The question here is at which biaxial strain in the (001) plane the band gap of InCu7O4 (C2/m) reaches 1.04 eV, within 0.01 eV. We answer it with calculations using HSE03 in the unnamed code. The crystal structures were relaxed beforehand with a different method, PBEsol. Keep in mind that runs exist for 0, +0.75, +1.5 and +2.25 % only.

The first run, at 0 %, gives 0.91 eV.

The first run was made at an extreme setting, and the result was below the target. Only one side of the range is left to try. With +0.75 % the value is 0.95 eV.

The last two runs, joined by a straight line, point to about +2.44 %. The nearest available setting is +2.25 %. It gives 1.04 eV.

This meets the target within the tolerance. In total the search took three runs.